## Finding the biaxial strain in the (001) plane that gives Si3Ge5 (Cm) the wanted volume per atom

This search looks for the biaxial strain in the (001) plane that gives Si3Ge5 (Cm) a volume per atom of 20.71 Å³, within 0.06 Å³. All runs use PET-OMAD-S in UPET. Runs can only be done at the following settings: -4.5, -3, -1.5 and 0 %.

The first result, at 0 %, is 21.61 Å³. So far the result is too high. The physics helps here: stretching a crystal usually gives it more volume. Following that, we go to -1.5 %, which gives 21.17 Å³. From a straight line through the last two points, the target should be at roughly -3.1 %. At -3 %, the nearest setting, we get 20.74 Å³. This falls inside the tolerance, so the search is finished.